Which of the 13 crystals of four elements has an effective electron mass within 0.04 mₑ of 1.16 mₑ? I calculated the candidates in turn with WC, using SIESTA. These values refer to structures relaxed beforehand with PBEsol.

Earlier calculations provide the minimum direct gap for every candidate, as shown in the following table.

\begin{tabular}{lrr}
\hline
candidate & structure & minimum direct gap (eV) \\
\hline
Rb4PdPtC4 & P-3m1 & 1.4 \\
Ba3ZrSn2O9 & P4/mmm & 1.7 \\
CaSn2PbO6 & Pmm2 & 1.9 \\
Sr3HfSnO7 & I4mm & 3.3 \\
Ca2TiSnO6 & P4/mmm & 2.5 \\
Y2GaInO6 & P-6m2 & 2.6 \\
Al2Ga3Sb3As2 & Imm2 & 0.3 \\
TaNbIn2O8 & P2 & 3.5 \\
AlGaInN3 & Cm & 1.4 \\
Ba3ZrHf2O9 & P4/mmm & 3.4 \\
BaGe3SnO9 & P-6c2 & 3.0 \\
ZrHfTi2O8 & Pm & 2.8 \\
YScInN3 & Imm2 & 1.5 \\
\hline
\end{tabular}

The choice of the next candidate is guided by earlier results for crystals of four elements, in which a larger minimum direct gap mostly coincided with a larger effective electron mass.

Starting with Ba3ZrHf2O9, the result is 0.49 mₑ. Too low, so TaNbIn2O8 was next, as its minimum direct gap of 3.5 eV is larger. The result was 1.14 mₑ. The result agrees with 1.16 mₑ, which identifies this crystal as the one sought.